Here's a search for the pressure at which YRh (CsCl type) has a maximum zone-centre phonon frequency without LO shift of 130.52 cm⁻¹ (tolerance 1.00 cm⁻¹). All runs are SevenNet-l3i5, done in SevenNet. Runs are limited to 0, 2, 4 and 8 GPa, and no other settings are available.

The first run, at 0 GPa, gives 124.72 cm⁻¹. That first value was too low, and because it came from the setting at the edge of the range, there's just one direction left to try. 2 GPa came next and gave 130.84 cm⁻¹. Good enough, as it's inside the tolerance, and the search ends there.